Which of the crystals of four elements has the density we are after?

Among 16 crystals of four elements, we calculate the density of one candidate at a time with HSE06 in the unnamed code, looking for one within 0.30 g/cm³ of 7.69 g/cm³.

To guide the search, the mean atomic mass of each candidate is listed below:

| candidate | structure | mean atomic mass (u) |
|---|---|---|
| Ga2Cu2SeS3 | C2 | 55.21 |
| HfTaMoC3 | Imm2 | 81.90 |
| AlInAu2O4 | R-3m | 74.97 |
| InPd4Sn2Sb | I4/mmm | 112.46 |
| BaAlGaO4 | P6_3 | 42.58 |
| Mg2ZnSe2S | Cmc2_1 | 50.67 |
| LiAl3Ag2Te6 | P31m | 89.10 |
| Ti2RuMoN2 | Imm2 | 53.46 |
| Ba2Al3FeO8 | P3 | 38.53 |
| SrCuPdGe2 | I-4m2 | 80.57 |
| CoPt2W2Si4 | P3m1 | 103.23 |
| Al6Co2RhRu3 | Cmmm | 57.16 |
| Be2GeSnAs4 | I-4 | 63.63 |
| NiAgPd4Sn2 | Pmmm | 103.71 |
| BaCa3Sb2O | I4mm | 73.87 |
| Sc2Al4FeGe2 | I4/mmm | 44.33 |

Earlier results for crystals of four elements offer a useful guide: those with a higher mean atomic mass mostly have a higher density as well. Our first calculation, for CoPt2W2Si4, gives 10.98 g/cm³. That is too high, so the next pick has a lower mean atomic mass: AlInAu2O4, at 74.97 u. It gives 9.68 g/cm³. The result is above the target, so we turn to a crystal with a lower mean atomic mass, namely Al6Co2RhRu3 (57.16 u), which gives 7.56 g/cm³. So this is the crystal we set out to find, and it took three runs to get there.